Finding the biaxial strain in the (001) plane that gives Ca2GeO4 (I4/mmm) a chosen in-plane stress

Calculations with revTPSS in VASP 6.6.1 are used to find the biaxial strain in the (001) plane at which Ca2GeO4 (I4/mmm) has an in-plane stress of -1.94 GPa. A deviation of up to 0.40 GPa is accepted. The search is limited to the settings -1.5, -0.75, +0.75 and +1.5 %, since runs are possible there and nowhere else.

At -1.5 %, the first value is -4.18 GPa. The current result is too low, and more stretching needs more tensile stress. The search therefore continues with -0.75 %, which gives -2.00 GPa. That meets the target within the tolerance, so the search finishes with two runs.